Goal: find the biaxial strain in the (0001) plane that brings the minimum optical phonon frequency of NiO2 (P-3m1) to 483.9 cm⁻¹, give or take 0.6 cm⁻¹. Method: PBE+D3(BJ), code: VASP 6.6.1. Calculations can be done at -1, -0.5, 0, +0.5 and +1 %, and at no other setting.

Starting point: 0 %, which gives 481.1 cm⁻¹. We are below the target and do not yet know which way to move. So the next run is at −1 %, which gives 487.1 cm⁻¹. The linear estimate from the two latest results is about −0.47 %. At −0.5 %, the nearest available setting, the result is 484.0 cm⁻¹. That meets the target of 483.9 cm⁻¹ within the tolerance, so no further runs are needed.

To keep the record complete, every run described above appears in the table below, earliest first.

| strain (%) | min. optical phonon at Γ (cm⁻¹) |
|---|---|
| 0 | 481.1 |
| −1 | 487.1 |
| −0.5 | 484.0 |